Among 11 crystals that contain phosphorus, one with a volume per atom of 23.467 Å³, within 0.500 Å³, was to be found. Candidates were calculated one at a time with PET-OMat-S in UPET 0.3.1. Known values of the mean atomic mass for all candidates are listed below.

\begin{tabular}{lrr}
\hline
candidate & structure & mean atomic mass (u) \\
\hline
Mg2Si2As3P & C2 & 45.1 \\
Al6SbAsP4 & Cm & 40.2 \\
AlGa2In3P6 & P3m1 & 58.1 \\
B6AsP2N3 & P31m & 20.3 \\
Al4SbAs2P & Pmm2 & 51.3 \\
B3SbP2 & P3m1 & 36.0 \\
Al5As2P3 & Cm & 37.8 \\
Al8SbP7 & Cm & 34.7 \\
MoP & zinc blende & 63.5 \\
Al4As3P & Pmm2 & 45.5 \\
FePO4 & Pnma & 25.1 \\
\hline
\end{tabular}

Among crystals that contain phosphorus, earlier results indicate that the volume per atom is mostly larger where the mean atomic mass is higher. This served as a guide in the search.

1. The first candidate taken was Al8SbP7, and its volume per atom came out as 21.859 Å³.
2. Too low, so the search moved to a higher mean atomic mass, choosing Al5As2P3 at 37.8 u. It gave 21.878 Å³.
3. Too low a result was obtained, and the next candidate, Al6SbAsP4, was picked for its higher mean atomic mass of 40.2 u. Its result is 22.631 Å³.
4. To bring the result up, Mg2Si2As3P was taken next, as its mean atomic mass of 45.1 u is higher. It gave 23.335 Å³.

This crystal is therefore the one that was looked for, and the search was ended there.